Which of 13 films with (11-20) faces had a surface energy of 1.0 J/m², within 0.1 J/m²? We calculated one candidate after another with PBE in VASP. From earlier calculations, the candidates had the following values of mean nearest-neighbour distance:

| candidate | crystal structure | film | mean nearest-neighbour distance (Å) |
|---|---|---|---|
| Ga2In3Sb2As3(11-20) | R3m | 8.8 Å | 2.6124 |
| Ga2AsN(11-20) | P3m1 | 5.4 Å | 2.0582 |
| MgCd2Te3(11-20) | P3m1 | 7.0 Å | 2.7957 |
| ScInN2(11-20) | R-3m | 9.9 Å | 2.1714 |
| Zn5Se4S(11-20) | R3m | 8.0 Å | 2.3929 |
| InNiCu(11-20) | P3m1 | 4.3 Å | 2.5849 |
| HfNbN2(11-20) | P-6m2 | 4.6 Å | 2.0439 |
| YZn4Au(11-20) | P6/mmm | 6.6 Å | 2.7268 |
| FePd(11-20) | R-3m | 8.2 Å | 2.5601 |
| Al3Ga2As5(11-20) | R3m | 4.1 Å | 2.4205 |
| InSb2P3(11-20) | P-6m2 | 9.3 Å | 2.5068 |
| TaVN2(11-20) | P-6m2 | 7.2 Å | 2.0381 |
| Mo2N(11-20) | R-3m | 5.8 Å | 2.0135 |

For films with (11-20) faces, a larger mean nearest-neighbour distance had mostly come with a lower surface energy in earlier results, so the search followed that trend.

1. The search began with FePd(11-20), at 1.6 J/m².
2. To bring the value down, we picked YZn4Au(11-20), with a larger mean nearest-neighbour distance of 2.7268 Å, and obtained 1.0 J/m².

After two runs, YZn4Au(11-20) gave 1.0 J/m² and met the target.